Screening crystals that contain cadmium for a chosen extinction coefficient at 589 nm

Let's find a crystal among 9 crystals that contain cadmium whose extinction coefficient at 589 nm is 0.67, within 0.03. We run VASP with r2SCAN on one candidate at a time. We start from what earlier calculations tell us about the band gap of each candidate:

```
candidate                 band gap (eV)
CdS (rock salt)                     0.7
CdCu2SiTe4 (Ama2)                   0.5
CdCu2SiTe4 (Aem2)                   0.5
CdCu2SiSe4 (I-42m)                  0.7
KCdF3 (cubic perovskite)            3.8
CdGeP2 (P-4m2)                      0.0
Mg4ZnCdO6 (P-3m1)                   2.8
Cd2Si (antifluorite)                0.0
CdCu2SiTe4 (I-4)                    0.7
```

Earlier results give a useful rule for crystals that contain cadmium: where the band gap is larger, the extinction coefficient at 589 nm is mostly lower. We let this guide the choice. We start with Mg4ZnCdO6, and its extinction coefficient at 589 nm comes out as 0.00. With the value below the target, CdS is tried next for its smaller band gap of 0.7 eV. The result is 0.00. As the result falls short of the target, CdGeP2, with a smaller band gap of 0.0 eV, is calculated next and gives 0.66. So this crystal is the one we wanted, and we are done.